Calculations (PBEsol, VASP 6.6.1) are used to find at which pressure the mean nearest-neighbour distance of Rb2SrSnIBr5 (Pmmm) equals 3.06 Å, to within 0.01 Å. The available settings are limited to 0, 0.5, 1 and 2 GPa.

At 0 GPa, 3.13 Å is obtained. Result so far: too high. It is known that pressure usually brings the atoms closer together. Accordingly, 0.5 GPa was run next and gave 3.11 Å. By a straight line through the two latest results, the target lies at about 1.75 GPa. The run at 2 GPa, nearest to it, gives 3.06 Å. This meets the target of 3.06 Å within the tolerance. No further runs were made.